Among 10 crystals that contain vanadium, a crystal with an elastic constant C44 of 87.6 GPa ± 9.0 GPa is sought. Candidates are calculated one after another using the unnamed plane-wave code at the PBEsol level. For each candidate, the volume per atom has been obtained in earlier calculations. These values are listed here.

<table>
<tr><th>candidate</th><th>structure</th><th>volume per atom (Å³)</th></tr>
<tr><td>TiV3Al2C2</td><td>P3m1</td><td>12.11</td></tr>
<tr><td>VRuGe</td><td>P-6m2</td><td>13.76</td></tr>
<tr><td>V6GeSn</td><td>Pm-3</td><td>13.87</td></tr>
<tr><td>VTl2CS</td><td>P-6m2</td><td>19.38</td></tr>
<tr><td>VGa3O7</td><td>R3m</td><td>11.93</td></tr>
<tr><td>VB2</td><td>P6_3/mmc</td><td>8.18</td></tr>
<tr><td>VRuGe2</td><td>Heusler</td><td>13.93</td></tr>
<tr><td>VGaC2</td><td>P3m1</td><td>11.51</td></tr>
<tr><td>Nb2V2CN3</td><td>P3m1</td><td>9.69</td></tr>
<tr><td>ZrVC</td><td>R3m</td><td>13.52</td></tr>
</table>

Among crystals that contain vanadium, a larger volume per atom has mostly been found together with a lower elastic constant C44 in earlier results, and the search is guided accordingly. VB2 was calculated first and yielded 254.1 GPa. As the last result is too high, VRuGe2, with a larger volume per atom (13.93 Å³), was calculated next and gave 18.2 GPa. Joining the last two results by a straight line, the target corresponds to a volume per atom of approximately 12.24 Å³. The calculation for TiV3Al2C2, the nearest remaining candidate at 12.11 Å³, gave 147.0 GPa. A straight line through the last two results put the target at a volume per atom of about 12.95 Å³. Of the remaining candidates, ZrVC came nearest (13.52 Å³) and gave 44.9 GPa. After four runs, the search was concluded. According to the guiding rule and the values computed so far, a suitable crystal would be expected to have a volume per atom in the range from 12.11 Å³ to 13.52 Å³. None of the remaining candidates lies in this range. Of the crystals examined, ZrVC came closest, with 44.9 GPa.